Task for ScMnCo (Amm2): tune the biaxial strain in the (100) plane until the strain normal to the plane hits -0.749 %, within 0.100 %. All runs use MACE-MPA-0 in MACE. The setup allows runs at -2, -1, +1 and +2 % and at no other settings.

First run at -2 %: 1.445 %.
So far the value is too high, and a crystal that is stretched in a plane usually gets thinner across it. This points to +1 % as the next setting. It gives -0.705 %.
The value is close enough to -0.749 %, so the search closes after two runs.